We look for the share of Ge replaced by Si at which GeO2 (rutile) has a band gap of 3.05 eV, within 0.20 eV, using PBEsol in VASP 6.6.1. We can run the calculations at 0, 25, 50, 75 and 100 %, and at no other settings.

Starting at 75 %, we get 3.80 eV. The result lies too high. A single run shows no direction, so we add one at 100 %, giving 5.32 eV. This step went in the wrong direction, so the next run is at 25 %, on the other side. The result is 2.26 eV. From the last two runs, a linear estimate places the target at about 44 %. At 50 %, the nearest available setting, we obtain 3.01 eV. The result lies within the tolerance, and the search is done after four runs.

For reference, here are all the runs in the order they were carried out.

| share replaced (%) | band gap (eV) |
|---|---|
| 75 | 3.80 |
| 100 | 5.32 |
| 25 | 2.26 |
| 50 | 3.01 |